**Locating the pressure at which SiSnC3 (R3m) attains a target density**

Calculations with LDA (CP2K) are used to find the pressure that brings the density of SiSnC3 (R3m) to 5.48 g/cm³, within 0.01 g/cm³. Calculations are available only at the following settings: 0, 4, 8 and 12 GPa.

The first setting, 0 GPa, yields 5.38 g/cm³. The current value is too low. Since pressure raises the density, the next run uses 8 GPa and gives 5.59 g/cm³. Taking the last two results as linear gives about 3.8 GPa for the target. The nearest available setting is 4 GPa, with 5.48 g/cm³. As this is within tolerance of the target value, no further runs are needed.